Searching crystals of four elements for a given density

We seek, among 12 crystals of four elements, one with a density of 5.21 g/cm³ (tolerance 0.20 g/cm³). Candidates are calculated one by one with vdW-DF-cx in SIESTA 5.4.2. Known values of mean atomic mass for the candidates:

```
candidate,structure,mean atomic mass (u)
Ga6In2Te3Se5,P3m1,89.1
TiSiSnC,Pmm2,51.7
Na2V3TeS6,P-62m,43.2
Cu4BN2Cl,P4/mmm,41.1
TiZnCl2O2,Pmm2,36.0
LiZrAlPd,F-43m,57.9
LiTlSO,P4/nmm,64.8
BaNb2PbO6,Fm-3m,62.6
Ti3SnN4Cl4,Cmm2,38.3
ZnAlGaO4,Imma,32.3
ZnHgTeSe,R3m,118.1
Zr10AlCd6Sn,P-31m,96.2
```

Among crystals of four elements, a higher mean atomic mass has mostly gone with a higher density in earlier results, and we use this to choose.

1. The first candidate is BaNb2PbO6. Its density comes out at 7.68 g/cm³.
2. The result is too high, so a crystal with a lower mean atomic mass comes next: ZnAlGaO4, with a mean atomic mass of 32.3 u. It gives 5.28 g/cm³.

This crystal therefore meets the requirement, which ends the search.